**Search among crystals of space group P-6 for a target density**

This section searches 11 crystals of space group P-6 for a density of 5.71 g/cm³ ± 0.50 g/cm³. Calculations use PBE in VASP, one candidate at a time. Mean atomic mass is already known for each candidate:

```
candidate    mean atomic mass (u)
Ge3Sn3N8                    49.01
ZrTi5O6                     35.55
Hf3Rh3Si2Ge                108.11
Ni3Pd3Si2Ge                 69.35
Fe3Pt3Sb2As                119.02
Ge3Sn3P6N2                  56.28
Ba2CuTe3                   120.17
Ta2NbP3                     91.29
TaNb2V3C6                   49.30
Pt6SiSn2                   159.55
Ir6Si2Ge                   142.46
```

For crystals of space group P-6, earlier results indicate that the density is mostly higher where the mean atomic mass is higher. Candidates are selected accordingly.

First calculated: Ni3Pd3Si2Ge, with a density of 8.78 g/cm³. Above target. A candidate with a lower mean atomic mass is taken: ZrTi5O6, mean atomic mass = 35.55 u, giving 5.38 g/cm³. This crystal is the one that was looked for.